Protocol: the biaxial strain in the (0001) plane needed for a target volume per atom of WP (WC type)

Using UPET with PET-OMat-S, I determine at which biaxial strain in the (0001) plane the volume per atom of WP (WC type) is 14.96 Å³, to within 0.06 Å³. I can run the calculations only at the following settings: -3, -1.5, 0, +1.5 and +3 %.

Run 1 is at 0 %. It gives 14.60 Å³. The result so far is too low. Since stretching a crystal usually gives it more volume, I move to +3 %, which gives 15.24 Å³. Drawing a straight line through the last two runs puts the target at roughly +1.7 %. I take +1.5 %, the nearest available, and get 14.92 Å³. That meets the target of 14.96 Å³ within the tolerance, and the search ends after three runs.